At which biaxial strain in the (0001) plane does the density of Mg4Zn3O7 (R-3m) come to 4.987 g/cm³, within 0.010 g/cm³? Calculations with r2SCAN, run in the unnamed plane-wave code, are used to settle this. Runs are possible only at the following settings: -1.2, 0, +1.2 and +2.4 %.

The initial run is made at -1.2 % and returns 5.163 g/cm³.

The latest result is too high. The next setting is taken from the side indicated by the fact that stretching a crystal usually lowers its density, so the search proceeds to 0 %, where the value is 5.072 g/cm³.

Drawing a straight line through the two most recent results puts the target near +1.1 %, so the next run uses the closest available setting, +1.2 %, and obtains 4.984 g/cm³.

At +1.2 %, the value of 4.984 g/cm³ satisfies the target, so the search stops here after three runs.